We have 10 crystals that contain niobium and want one with a Young's modulus of 104.8 GPa, give or take 8.0 GPa. The Young's modulus is calculated with SevenNet-0, using SevenNet 0.13.0, for one crystal at a time. Before starting, it helps to look at what is already known. The volume per atom of each candidate has been calculated before and is given below.

| candidate | volume per atom (Å³) |
|---|---|
| LuScTaNbO8 (P2) | 12.380 |
| Nb8Ni2SiSn (P422) | 17.030 |
| TaNb3C4 (Pm-3m) | 11.383 |
| K2NbVO6 (P4/mmm) | 12.490 |
| HfTi2Nb2N5 (R3m) | 10.624 |
| Nb3V3Ga2 (R32) | 15.660 |
| HfNbO4 (Pc) | 11.158 |
| HfTaNbN3 (Amm2) | 11.353 |
| Nb2CN (Imm2) | 11.521 |
| CaNbO3 (cubic perovskite) | 13.266 |

Earlier results for crystals that contain niobium suggest a trend: a larger volume per atom usually comes with a lower Young's modulus. The choice of candidates follows this trend.

The search starts at Nb3V3Ga2, and the Young's modulus we obtain is 146.0 GPa. Since we are above the target, we move to a larger volume per atom. The candidate is Nb8Ni2SiSn (17.030 Å³), and it gives 100.5 GPa. This result agrees with 104.8 GPa within the tolerance, and the search ends with this crystal after two runs.